Among 10 crystals that contain sodium, which one has a longitudinal speed of sound of 3.3 km/s to within 0.1 km/s? I find out by calculating candidates one by one with PBEsol, in GPAW 26.7.0. The following table collects the mean nearest-neighbour distances of the candidates, taken from earlier calculations.

```
candidate	mean nearest-neighbour distance (Å)
NaBeBi (P6_3/mmc)	2.7643
Cs2NaLaCl6 (Fm-3m)	2.9449
K2NaAlF6 (Fm-3m)	2.0792
NaZn2 (P6/mmm)	2.7472
NaSrLiGeS4 (I-4)	2.4210
Na3AsS4 (I-43m)	2.4430
Na2Se (antifluorite)	2.9327
Na3AgBr4 (Pm-3m)	2.9181
RbK3Na4Te4 (P-43m)	3.3413
CsRbNaYCl6 (F-43m)	2.8356
```

The choice is guided by a trend seen earlier for crystals that contain sodium. Where the mean nearest-neighbour distance is larger, the longitudinal speed of sound is mostly lower.

Beginning with Na3AsS4, I get 3.6 km/s. Since the result lies above the target, I choose a candidate with a larger mean nearest-neighbour distance. It is NaZn2 (2.7472 Å), and the result is 3.8 km/s. This goes against the rule: NaZn2 lies further from the target than before. So mean nearest-neighbour distance alone does not settle the matter, and I continue. To bring the value down I take Cs2NaLaCl6, whose mean nearest-neighbour distance of 2.9449 Å is larger. It yields 3.1 km/s. A linear estimate from the last two results places the target near a mean nearest-neighbour distance of 2.8884 Å. The closest remaining candidate is Na3AgBr4 (2.9181 Å). It gives 3.3 km/s. So this is the crystal the search was meant to find.